### Selecting a crystal from the crystals of space group Imm2 by its transverse speed of sound

We sought which of 9 crystals of space group Imm2 has a transverse speed of sound of 2.30 km/s, within 0.07 km/s, calculating the transverse speed of sound one candidate at a time with PET-OMat-S in UPET 0.3.1.

Each candidate's mean atomic mass, known in advance, is listed below.

| candidate | mean atomic mass (u) |
|---|---|
| Si2Ge3SnN8 | 36 |
| Ga2InSbP2 | 73 |
| Al3AsPN | 33 |
| AlIn2As2P | 73 |
| Ta2W2Si7Ge | 83 |
| AlIn2SbAs2 | 88 |
| Ta5VC3N3 | 86 |
| GaInBAs3 | 70 |
| Hg7SeS6 | 120 |

The choice among the candidates is guided by earlier results for crystals of space group Imm2, in which a higher mean atomic mass mostly came with a lower transverse speed of sound.

For the first candidate, Si2Ge3SnN8, the calculation gives 5.20 km/s. As the result is too high, Hg7SeS6 was taken next because of its higher mean atomic mass, 120 u, and it gives 1.52 km/s. As the result is too low, AlIn2SbAs2 was taken next because of its lower mean atomic mass, 88 u, and it gives 2.30 km/s. The search therefore ends with this crystal, which is the one that was sought.